# Finding the biaxial strain in the (11-20) plane that gives Zr2CS (P6_3/mmc) a chosen mean nearest-neighbour distance

This section looks for the biaxial strain in the (11-20) plane that gives Zr2CS (P6_3/mmc) a mean nearest-neighbour distance of 2.4303 Å, allowing a tolerance of 0.0020 Å. The calculations were carried out with r2SCAN in VASP. In practice, runs were possible at the following settings and no others: -1.2, 0, +1.2 and +2.4 %.

I started at 0 %, which gives 2.4183 Å. It is known that stretching a crystal usually moves its atoms apart. As the result up to this point was too low, this pointed towards +2.4 %, which gave 2.4314 Å.

Since this is within the tolerance, the search stopped at this point, having taken two runs. Interpolation between the runs places exactly 2.4303 Å at about +2.20 %.